# Finding the pressure that gives TiO2 (I4_1/amd) a chosen volume per atom

Our aim is a volume per atom of 11.18 Å³ for TiO2 (I4_1/amd), within 0.02 Å³, by choosing the pressure. We find the right setting through Buckingham calculations done with LAMMPS. We are restricted here to a fixed set of settings, namely 0, 2.5, 5 and 7.5 GPa.

The first run, at 0 GPa, gives 11.34 Å³. We know that pressure lowers the volume per atom. With the current value too high, this points to 2.5 GPa as the next setting, and the run there gives 11.17 Å³.

With this, the target of 11.18 Å³ is met within the tolerance, and we stop. An interpolation between the runs places 11.18 Å³ exactly at about 2.35 GPa.